### Which share of In replaced by Ga gives In2O3 (R-3c) the wanted mean nearest-neighbour distance

At what share of In replaced by Ga does the mean nearest-neighbour distance of In2O3 (R-3c) come to 2.150 Å within 0.010 Å? I determined this with SevenNet-l3i5+D3(BJ) calculations in SevenNet. The available runs cover 0, 25, 50, 75 and 100 % and nothing in between.

I start at 50 % and get 1.990 Å. The value is too low. With a single run I cannot tell the direction, so I make a second run at 25 %, which gives 2.064 Å. I go further in the same direction, to 0 %, and obtain 2.144 Å. This result meets the target within the tolerance, and three runs were enough.